### Search over biaxial strain in the (010) plane for a set mean nearest-neighbour distance in DyTaO4 (P2/c)

For DyTaO4 (P2/c), the question is which biaxial strain in the (010) plane gives a mean nearest-neighbour distance of 1.988 Å, to within 0.001 Å. It is answered with PBEsol calculations in VASP 6.6.1. No settings other than -1, 0, +1 and +2 % are available for calculation.

First run: 1.981 Å at 0 %.

With the result too low and given that stretching a crystal usually moves its atoms apart, the search moves to +1 %: 1.989 Å.

The result is close enough to the target, and no further runs are needed.